Among 13 crystals of space group Pm-3m that contain sulfur, one was sought whose linear thermal expansion coefficient at 300 K came to 20.8 ×10⁻⁶/K, to within 0.6 ×10⁻⁶/K. The candidates were calculated one by one with PBEsol, using Quantum ESPRESSO.

The table below lists the formation energy of the candidates, taken from earlier calculations.

```
candidate  formation energy (eV/atom)
Ba4Se3S                         -2.07
Y4SeS3                          -2.07
Sr4SeS3                         -2.17
BaCa3S4                         -2.09
Sc4Se3S                         -1.74
Ba4SeS3                         -2.11
Y3PbS4                          -1.66
Mg3PbS4                         -1.12
K8SeS3                          -1.08
Y3ScS4                          -2.10
K8Se3S                          -1.08
Sr4Se3S                         -2.10
Sr4TeS3                         -2.01
```

For crystals of space group Pm-3m that contain sulfur, earlier work had found that the linear thermal expansion coefficient at 300 K tended to be larger when the formation energy was higher. This served as a guide in choosing candidates.

The search began with Sr4SeS3, which gave 13.9 ×10⁻⁶/K. The value lay below the target. The next candidate therefore had a higher formation energy: Y3PbS4, with -1.66 eV/atom, which gave 13.9 ×10⁻⁶/K. This was too low, so a crystal with a higher formation energy was taken next: K8SeS3, whose formation energy was -1.08 eV/atom. It gave 26.1 ×10⁻⁶/K. The result exceeded the target, and a candidate with a lower formation energy was chosen, Mg3PbS4 at -1.12 eV/atom. This gave 20.9 ×10⁻⁶/K. This result met the target of 20.8 ×10⁻⁶/K within the tolerance, so the crystal sought had been identified after four runs.